Which of 15 crystals of three elements has a maximum zone-centre phonon frequency without LO shift of 380.3 cm⁻¹, within 30.0 cm⁻¹? To answer this, we calculated the maximum zone-centre phonon frequency without LO shift of the candidates one at a time, with PBE in the unnamed plane-wave code.

Previous calculations provide the volume per atom for all candidates, which are summarised in the table that follows.

```
candidate         structure  volume per atom (Å³)
Al3GaS6                  R3                17.832
TiNbAl6                Cmmm                15.990
NbSiO4                 Cmmm                 9.883
LaB5C                  P4mm                 9.797
Ga2HgSe4                I-4                27.121
Si2GeC                 Pmm2                15.816
Cd2Sb2O7               C2/m                16.324
YGaO3                  R-3c                11.334
Ti2CdPb                Pmmm                19.880
Ge3Se2S                Immm                21.831
ZnPb2Cl6             I4/mmm                24.982
BaSnO3     cubic perovskite                14.565
Hf3Sn3N8                P-6                17.209
La2Si2O7              Fd-3m                11.602
LaNi2Si2             I4/mmm                16.446
```

Within crystals of three elements, earlier results show the volume per atom and the maximum zone-centre phonon frequency without LO shift moving in opposite directions for the most part, with a larger volume per atom mostly meaning a lower maximum zone-centre phonon frequency without LO shift, and this informed the order of the search.

A first calculation, for Si2GeC, yielded a maximum zone-centre phonon frequency without LO shift of 595.4 cm⁻¹. The result was too high. We therefore chose a candidate with a larger volume per atom, Al3GaS6 with 17.832 Å³, and obtained 385.1 cm⁻¹. That matches the target of 380.3 cm⁻¹, and the search was complete.